**Searching crystals of space group Imm2 that contain nitrogen for a target formation energy**

The search covers 12 crystals of space group Imm2 that contain nitrogen. The goal is a formation energy within 0.040 eV/atom of -0.513 eV/atom, computed with PBE+D3(BJ) in VASP for one candidate after another.

The table lists the volume per atom of each candidate, taken from earlier calculations.

```
candidate   volume per atom (Å³)
ScB7N8                       9.5
InB7PN7                     10.9
InB7N8                      10.1
B4PN3                       10.4
In3B5N8                     10.6
Al4AsPN2                    19.1
ScAlB10N12                   9.5
B3SbN4                      13.0
B4AsPN2                     12.7
B4AsN3                      10.9
GaB7PN7                     10.5
AlB3As2N2                   14.9
```

Among crystals of space group Imm2 that contain nitrogen, a larger volume per atom has mostly gone with a higher formation energy in earlier results, and the search uses this.

We begin with ScAlB10N12. Its formation energy comes out as -1.029 eV/atom.

The value is too low. Moving to a larger volume per atom, we take B4AsPN2, whose volume per atom is 12.7 Å³, and obtain 0.442 eV/atom.

The last two results, joined by a straight line, point to a volume per atom of roughly 10.6 Å³. Among those left, In3B5N8 is closest at 10.6 Å³, and its result is 0.060 eV/atom.

The last result is above the target, so B4PN3 follows, whose volume per atom of 10.4 Å³ is smaller. It yields -0.520 eV/atom.

The result meets the target, so this crystal ends the search.